### Adjustment of strain along [001] under uniaxial stress to reach a chosen uniaxial stress for In2Co (Fddd)

This section determines the strain along [001] under uniaxial stress at which the uniaxial stress of In2Co (Fddd) reaches 1.90 GPa, within 0.20 GPa. The answer is obtained from PBEsol calculations in the unnamed plane-wave code. The available runs are restricted to the settings -1.5, -0.75, +0.75 and +1.5 %.

The first run, at −1.5 %, gives −2.53 GPa. It is known that more stretching needs more tensile stress. With the present value too low, the appropriate next setting is −0.75 %, and it gives −1.24 GPa.

Drawing a straight line through the two most recent results gives about +1.08 % for the target. The run at +0.75 %, the nearest available setting, gives 1.19 GPa. From the last two runs, a linear estimate puts the target at approximately +1.19 %. The next run is therefore at +1.5 %, the nearest setting available, and gives 2.32 GPa. No setting meets the tolerance. The target of 1.90 GPa lies between the results for the neighbouring settings +0.75 % and +1.5 %, but neither is close enough. The nearer of the two is +1.5 %, with 2.32 GPa. Linear interpolation between the two results reaches the target at about +1.22 %.